### A target band gap among crystals that contain bismuth

Which of these 15 crystals that contain bismuth has a band gap of 0.8 eV, give or take 0.1 eV? We go through them one by one, computing the band gap with AM05 in SIESTA. The starting point is a set of structures relaxed with r2SCAN, a different method from the one behind these results. For every candidate the mean atomic mass is already known, and here it is:

| candidate | structure | mean atomic mass (u) |
|---|---|---|
| SrMg2BiSb | P3m1 | 93 |
| AlBiO3 | Imma | 57 |
| SrTa2Bi2O9 | I4/mmm | 72 |
| SrCd2BiSb | P3m1 | 129 |
| LaAl2BiO6 | P4/mmm | 50 |
| Sr2Mg3CdBi2Sb2 | Cm | 102 |
| GeBi2Te2Se2 | I-4m2 | 129 |
| Sr2MgCd3Bi2Sb2 | Cm | 120 |
| ZnCu6Bi | Pmm2 | 82 |
| SrMgCdBiSb | P3m1 | 111 |
| SrTiBi2O6 | R32 | 65 |
| Ba2SrCaCu4Bi4 | C2/m | 124 |
| Ba2SrCaAg4Bi4 | C2/m | 139 |
| ScBiO3 | P-3m1 | 60 |
| La2AlBiO6 | P-6m2 | 61 |

For crystals that contain bismuth, earlier results show that the mean atomic mass and the band gap mostly move in opposite directions, with a higher mean atomic mass going along with a smaller band gap, and that guides the search. Our first pick is AlBiO3. It comes out at 1.4 eV. The value lies above the target. A crystal with a higher mean atomic mass should help, so SrTa2Bi2O9 (72 u) is next, giving 2.0 eV. The result for SrTa2Bi2O9 moved away from the target, against the rule of thumb, so the mean atomic mass isn't the whole story. Still, the search goes on. We're above the target, so we pick SrMgCdBiSb, whose mean atomic mass of 111 u is higher. That gives 0.2 eV. Following a straight line through the last two results lands at a mean atomic mass near 98 u. Sr2Mg3CdBi2Sb2, at 102 u, is the nearest remaining match, and it gives 0.6 eV. The linear estimate from the last two results is a mean atomic mass of about 98 u. Of those left, SrMg2BiSb is nearest, with 93 u, and it comes out at 0.9 eV. SrMg2BiSb comes out at 0.9 eV, which meets the target, and the search ends after five runs.